This page records a search among 11 crystals that contain titanium for an elastic constant C13 of 120.7 GPa (tolerance 6.0 GPa). Calculations were done one by one with PET-OMAD-S in UPET 0.3.1.

Earlier calculations already give the formation energy for all candidates. Here they are:

| candidate | formation energy (eV/atom) |
|---|---|
| HfTiVN3 (P-3m1) | -1.6548 |
| KTi2PC (P4mm) | -0.4386 |
| TiW4 (I4/m) | -0.0716 |
| TiTa4WC6 (P3m1) | -0.6069 |
| Ti2MoCN2 (P3m1) | -1.2156 |
| Ti2Al3C4 (P6_3/mmc) | -0.4353 |
| TiTaVC2 (R3m) | -0.6567 |
| TiH2 (I4/mmm) | -0.5962 |
| Ti3TaGe2 (I4mm) | -0.5900 |
| TiAlGa (I4_1md) | -0.4770 |
| TiSiC (I-4m2) | -0.0769 |

In earlier results for crystals that contain titanium, the elastic constant C13 is mostly lower when the formation energy is higher. This trend guides the choice.

I began with Ti2MoCN2 and got 199.1 GPa. To bring the value down I chose TiTaVC2, with a higher formation energy (-0.6567 eV/atom). It gives 120.2 GPa. This crystal is the match, and the search is finished after two runs.